At which biaxial strain in the (001) plane does the density of VH2 (fluorite) reach 4.83 g/cm³, within 0.01 g/cm³? We answer this with r2SCAN calculations in the unnamed code. Runs are possible only at -1.5, -1, -0.5 and 0 %.

At 0 %, the first run gives 4.79 g/cm³.

The last result is too low, and stretching a crystal usually lowers its density. The next setting is -1 %. It yields 4.85 g/cm³.

A linear estimate from the last two runs puts the target near -0.67 %. We run at -0.5 %, the closest setting, and get 4.82 g/cm³.

This lies within the tolerance. The search stops here, after three runs.